We searched for the biaxial strain in the (001) plane that brought the volume per atom of FeSe (Cmme) to 18.56 Å³, within 0.04 Å³, using rev-vdW-DF2 calculations in VASP. Calculations were possible only at -1.2, 0, +1.2 and +2.4 %, so the search was restricted to these settings.

The first run, at 0 %, gave 18.34 Å³.

Because stretching a crystal usually gives it more volume, a value that was too low pointed towards +1.2 %. The run at +1.2 % gave 18.56 Å³. This was within the tolerance, and the search ended there.